Task: find the pressure at which the volume per atom of ZrReTe2S2 (P-6m2) reaches 22.6 Å³, within 0.1 Å³. Each trial is an r2SCAN+D3(BJ) calculation in VASP 6.6.1. The settings that can be run are 0, 0.5, 1, 1.5 and 2 GPa, and nothing in between.

At 0 GPa, the first run gives 22.9 Å³. So far the result is too high, and it is known that pressure lowers the volume per atom. The search therefore continues with 0.5 GPa and obtains 22.6 Å³. That is close enough to 22.6 Å³ to lie within the tolerance, so the search stops after two runs.